Using GPAW with r2SCAN, I determine which of 10 crystals that contain niobium has a formation energy of -2.94 eV/atom, to within 0.10 eV/atom, by calculating one candidate after another. The candidates and their known mean atomic masses:

```
candidate   structure  mean atomic mass (u)
NbMo             Cmm2                  94.4
TaNb2C3          C2/m                  67.1
Nb3WO8           Cmmm                  49.2
HfNb5CN5         P3m1                  60.4
TiTaNbN3         C2/m                  60.6
TaNbW12          Cmmm                 177.1
TaNbO5           Cmcm                  50.6
Ti2NbAl9         C2/m                  36.0
CaNbVO6            Cm                  31.1
Hf3Nb3C2N4         Cm                  74.5
```

Guide for the search: among crystals that contain niobium, earlier results show that a higher mean atomic mass mostly comes with a higher formation energy.

I start with TiTaNbN3. Its formation energy comes out as -1.37 eV/atom. The last value is too high. I continue with CaNbVO6, whose mean atomic mass of 31.1 u is lower, and get -2.95 eV/atom. This crystal is the one I was looking for, so the search ends here.